Search over pressure for a given mean nearest-neighbour distance of CoPd3Si3Ge (Pm)

The aim of this series of runs is to find the pressure at which the mean nearest-neighbour distance of CoPd3Si3Ge (Pm) reaches 2.3932 Å, within 0.0010 Å. Each run is a PBE calculation in GPAW. Calculations in this data set can be run only at 0, 2, 4 and 8 GPa, and no intermediate settings are available.

The first run, at 0 GPa, gives 2.4014 Å. The result up to here was too high. Given that pressure usually brings the atoms closer together, the appropriate next setting was 4 GPa, and it gave 2.3869 Å. From a straight line through the previous two points, the target should lie at about 2.3 GPa. The run at 2 GPa, the closest setting available, returns 2.3939 Å. That result lies close enough to the target of 2.3932 Å, and no further runs were needed.